Which of 11 crystals that contain boron has a mean nearest-neighbour distance of 1.5632 Å, within 0.0300 Å? To find out, the mean nearest-neighbour distance is calculated with PBEsol in the unnamed plane-wave code, one candidate at a time.

For each candidate, the table below gives its mean atomic mass, which is known beforehand.

| candidate | mean atomic mass (u) |
|---|---|
| LuYB4C4 (P4/m) | 35.5 |
| HfB (Cmcm) | 94.7 |
| GaAg2BTeSe3 (P1) | 82.6 |
| BN (zinc blende) | 12.4 |
| Ga3InBSb5 (R3m) | 94.4 |
| Al3BAs2P2 (Fmm2) | 37.9 |
| GePbB2O6 (R-3) | 39.7 |
| TaB (rock salt) | 95.9 |
| ZrCo3B2 (P6/mmm) | 48.3 |
| ScAlBN3 (P3m1) | 20.8 |
| Al2NiB6 (R-3m) | 19.7 |

The search is guided by earlier results for crystals that contain boron, in which a higher mean atomic mass usually came with a larger mean nearest-neighbour distance.

First up is ZrCo3B2, which gives 2.1669 Å. That is too high, so the next candidate should have a lower mean atomic mass: BN, at 12.4 u. It gives 1.5613 Å. That matches the target of 1.5632 Å within the tolerance, so the search ends with this crystal.